The aim is to find which of 11 crystals of space group I4/mmm has a maximum zone-centre phonon frequency without LO shift of 357 cm⁻¹, to within 20 cm⁻¹. The maximum zone-centre phonon frequency without LO shift is calculated for one candidate at a time with PET-OMat-S in UPET.

Previously calculated values of the mean nearest-neighbour distance are as follows for each candidate.

```
candidate  mean nearest-neighbour distance (Å)
Co2Ni                                    2.462
InNi2Cu                                  2.618
MnFe3Pd4                                 2.694
Ta2NbC3                                  2.229
Hf2TiC3                                  2.225
Na5BrCl4                                 2.834
Hf2Cd                                    3.058
Ag3Pd                                    2.879
Hf2Nb2VN5                                2.152
PrNi2Sb2                                 2.689
Co3Pd2Pt2                                2.583
```

Earlier results for crystals of space group I4/mmm show that those with a larger mean nearest-neighbour distance mostly have a lower maximum zone-centre phonon frequency without LO shift, which guides the choice of candidate.

The first calculation, for Hf2Nb2VN5, gives a maximum zone-centre phonon frequency without LO shift of 633 cm⁻¹.

Too high, so InNi2Cu is chosen next for its larger mean nearest-neighbour distance of 2.618 Å. Its result is 241 cm⁻¹.

Drawing a straight line through the two latest results gives a mean nearest-neighbour distance of about 2.480 Å. Co2Ni, with 2.462 Å, is the nearest of those remaining and gives 261 cm⁻¹.

Too low, so Ta2NbC3 is chosen next for its smaller mean nearest-neighbour distance of 2.229 Å. Its result is 600 cm⁻¹.

The search ended without a match. Going by the results so far and the rule that guided the search, the wanted crystal should have a mean nearest-neighbour distance between 2.229 Å and 2.462 Å, but none of the untried candidates falls within that range. The closest result was that of Co2Ni, at 261 cm⁻¹.